Finding the biaxial strain in the (010) plane that gives Mg2SiGeN4 (Pc) a chosen volume per atom

This section searches for the biaxial strain in the (010) plane that brings the volume per atom of Mg2SiGeN4 (Pc) to 11.119 Å³, to within 0.020 Å³, using PBEsol calculations in Quantum ESPRESSO 7.5. Runs are possible at -0.75, 0, +0.75 and +1.5 %, and not at any setting in between.

A first run is made at 0 %. It gives 11.217 Å³.

It is known that stretching a crystal usually gives it more volume. As the value obtained so far is too high, the search moves to -0.75 %, and the result there is 11.112 Å³.

This is close enough to the target to fall within the tolerance, and the search finishes with two runs.